Using UPET 0.3.1 with PET-OMAD-S+D3(BJ), we determined which pressure brings the lattice parameter a of AlN (wurtzite) to 3.098 Å, allowing a deviation of 0.004 Å. Runs are available at 0, 5, 10 and 20 GPa and at no other settings.

At 5 GPa, the calculated value is 3.074 Å.

Given that pressure usually shortens the lattice parameters, and that the value found so far is too low, the search continues at 0 GPa. The result there is 3.096 Å.

With the target of 3.098 Å now matched within the tolerance, the search ends after two runs.